Searching crystals that contain boron for a target effective hole mass

The task: find one of 12 crystals that contain boron whose effective hole mass is 1.247 mₑ, within 0.070 mₑ. We calculate candidates one by one with PBE in VASP 6.6.1.

The table below shows the minimum direct gap for each candidate, taken from earlier calculations.

\begin{tabular}{lr}
\hline
candidate & minimum direct gap (eV) \\
\hline
BN (zinc blende) & 8.8 \\
ScGa2BP4 (Pm) & 0.9 \\
Sc2Al5BN8 (P3m1) & 2.7 \\
InB2PN2 (P3m1) & 0.3 \\
KBe2BH2O3 (R32) & 5.0 \\
InBSbP (R3m) & 0.5 \\
SnPbB2O6 (R-3) & 3.7 \\
Al3BP2N2 (Pm) & 0.8 \\
AlBP2 (P3m1) & 1.2 \\
B4Sb2AsP (Pm) & 0.6 \\
Mg3B2S6 (Pnnm) & 2.0 \\
Al3BP4 (Cm) & 0.8 \\
\hline
\end{tabular}

Earlier results for crystals that contain boron show that those with a larger minimum direct gap mostly have a larger effective hole mass. We use this to guide the choice. We start with ScGa2BP4. The result is 0.700 mₑ. The result lies below the target. The next candidate needs a larger minimum direct gap. We take Sc2Al5BN8 (2.7 eV) and get 1.741 mₑ. The last two results give a linear estimate: a minimum direct gap of about 1.8 eV. We take Mg3B2S6, at 2.0 eV, as the nearest remaining candidate. It gives 1.213 mₑ. This crystal meets the target. No further calculation is needed.